**Required biaxial strain in the (001) plane for a given minimum optical phonon frequency of Na3ScCl6 (P2_1/c)**

For Na3ScCl6 (P2_1/c) I looked for the biaxial strain in the (001) plane that gives a minimum optical phonon frequency of 36.45 cm⁻¹, accepting a deviation of up to 0.30 cm⁻¹. The calculations were done with PBE in the unnamed plane-wave code. I can run the calculation at -2.4, -1.6, -0.8 and 0 % and at no other setting.

A first calculation at 0 % yields 28.65 cm⁻¹.

I began at one end of the available settings. The value was too low, so the only settings left to try were on one side, and I continued with -0.8 %. It gave 32.55 cm⁻¹.

A linear estimate from the last two points puts the target near -1.60 %. I ran the closest setting, -1.6 %, and got 36.37 cm⁻¹.

That is within tolerance, so I stopped there.